### Matching a chosen volume per atom among crystals of space group P4/mmm that contain gallium: a worked exercise

Exercise: search 10 crystals of space group P4/mmm that contain gallium for a volume per atom of 15.79 Å³. The tolerance is 0.30 Å³. We calculate one candidate at a time with LDA in VASP. We already have the mean atomic mass for each crystal. It is shown in the table.

\begin{tabular}{lr}
\hline
candidate & mean atomic mass (u) \\
\hline
Al2GaNi9 & 54 \\
Al5GaN6 & 24 \\
MnGa & 62 \\
LiGaO2 & 27 \\
La2AlGaO6 & 47 \\
TiGa & 59 \\
Sr2NbGaO6 & 43 \\
TaGa & 125 \\
La2GaInO6 & 56 \\
ZnGa & 68 \\
\hline
\end{tabular}

We can use a trend found in earlier results for crystals of space group P4/mmm that contain gallium. In these crystals, the volume per atom is mostly larger where the mean atomic mass is higher. That guides our choice.

We start with Sr2NbGaO6. The calculation gives 12.07 Å³. This is too low. So we choose a crystal with a higher mean atomic mass: ZnGa, with 68 u. It gives 15.70 Å³. This is within the tolerance. So this crystal is the one we were looking for.